We look for the biaxial strain in its plane at which GaIn5Se6 (single layer) has a minimum direct gap of 1.94 eV. A deviation of up to 0.03 eV is accepted. Each run is a PBEsol calculation with VASP 6.6.1. Runs are only possible at -1.5, -0.75, 0, +0.75 and +1.5 %.

Run 1 is at 0 % and gives 1.70 eV.

We are below the target. With one point the direction is unclear, so the next run is at -1.5 %. It yields 1.95 eV.

This value is close enough to the target of 1.94 eV. The search took two runs.

Interpolated between the runs, the setting for exactly 1.94 eV is about -1.440 %.